# Finding the biaxial strain in the (100) plane that gives Si6GeC (Cm) a chosen volume per atom

The question here is at which biaxial strain in the (100) plane the volume per atom of Si6GeC (Cm) reaches 18.589 Å³, within 0.050 Å³. We answer it with optB88-vdW calculations in SIESTA. The settings we can run are -3.6, -2.4, -1.2 and 0 %, and those are the only ones available to us.

First we try −3.6 %. The result is 17.909 Å³. The value so far is too low. We know that stretching a crystal usually gives it more volume, so the next setting should be on the side this points to. That is −1.2 %, and it gives 18.571 Å³. Close enough, so no further runs are needed.